## Ga5CuSe8 (P-42m): strain along [110] under uniaxial stress required for a target band gap

Calculations with PBEsol in VASP 6.6.1 serve to find the strain along [110] under uniaxial stress at which the band gap of Ga5CuSe8 (P-42m) equals 0.363 eV within 0.006 eV. No settings other than -3.6, -2.4, -1.2 and 0 % were accessible to the calculations.

The search starts at -1.2 %, which gives 0.405 eV. With the value too high and only one run so far, a second run at 0 % is needed. It yields 0.433 eV.

The step moved away from the target. On the other side, at -2.4 %, the result is 0.362 eV. This lies within the tolerance, and the search ends after three runs.

The table below summarizes every run, arranged in the sequence in which it was performed.

```
strain (%),band gap (eV)
-1.2,0.405
0,0.433
-2.4,0.362
```